The question is at which pressure the change in volume per atom of Co2NiSi6 (P-3m1) equals -2.2 %, to within 0.2 %. It is answered by optB88-vdW calculations carried out in CP2K 2026.2. Runs are available only at the following settings: 2, 4, 6 and 8 GPa.

First run: setting 8 GPa, result -4.4 %.

The first run used a setting at one end of the available range and gave a value below the target. Only settings on one side remain. The next run uses 4 GPa and gives -2.3 %.

The search is terminated: the tolerance is satisfied after two runs.